This section determines, by PET-OMat-S calculations in UPET, the pressure that brings the change in volume per atom of LiZnAs (half-Heusler) to −6.7 % with a tolerance of 0.3 %. It should be borne in mind that the workflow permits runs at 1.5, 3, 4.5 and 6 GPa alone.

A first calculation at 1.5 GPa returns −2.5 %.
The first run was made at one end of the range of settings, and its value came out too high. Only settings on one side of it therefore remain, so 3 GPa was run next, giving −4.5 %.
Fitting a straight line to the last two results puts the target at roughly 4.7 GPa. The closest setting that can be used is 4.5 GPa, and it gives −6.8 %.
The result is within tolerance, which concludes the search.